The question is which strain along [0001] under uniaxial stress gives AlB2AsP2 (P3m1) a volume per atom of 15.262 Å³, within a tolerance of 0.020 Å³. Each step is a calculation with PBE+D3, carried out in CP2K. Because runs can only be performed at -1.2, 0, +1.2 and +2.4 %, the question comes down to choosing among these settings.

The search begins at 0 %, where the result is 15.142 Å³. So far the result is too low. Physics offers a guide here: stretching a crystal usually gives it more volume. Following that hint, the next run uses +2.4 % and yields 15.400 Å³. A straight line through the last two runs reaches the target at about +1.1 %. The nearest available setting is +1.2 %, which gives 15.269 Å³. This result is close enough to the target of 15.262 Å³, and the search stops.